The aim is to find, among 13 films that contain magnesium, one with an ionisation energy of 4.9 eV within 0.1 eV. Candidates are calculated one at a time with PBE in Quantum ESPRESSO.

Earlier calculations give the band gap of each candidate, listed below.

```
candidate        crystal structure    film  band gap (eV)
MgZrN2(10-10)                 R-3m   4.7 Å          0.310
MgZn2CdO4(010)                  Cm   8.4 Å          1.318
MgTe2(111)                    Pa-3  12.3 Å          0.719
Mg5ZnO6(100)                  C2/m  13.6 Å          1.683
Mg3Zn3Se5S(010)                 Cm  18.5 Å          1.963
MgSnO3(0001)                   R-3  14.3 Å          2.784
MgWO4(001)                    P2/c   5.0 Å          4.433
MgZn4Te5(11-20)                R3m   6.6 Å          1.815
MgSnBi2(11-20)                 R3m   4.8 Å          0.593
MgCd4Te5(100)                 Imm2   9.3 Å          1.568
MgSnO2(100)                 P4/nmm   9.3 Å          1.238
KMgAs(100)                  P4/nmm   6.9 Å          0.545
MgZn4CdO6(010)                  Cm   5.0 Å          1.818
```

Among films that contain magnesium, a larger band gap has in earlier results mostly gone with a higher ionisation energy. The search makes use of this.

1. Starting with MgZn2CdO4(010), the result is 5.8 eV.
2. This is too high, so a crystal with a smaller band gap is taken next: KMgAs(100), whose band gap is 0.545 eV. It gives 3.6 eV.
3. By a linear estimate from the last two results, the target corresponds to a band gap of about 1.002 eV. The nearest remaining candidate is MgSnO2(100), at 1.238 eV. It gives 4.9 eV.

This crystal is the one sought, and the search ends here.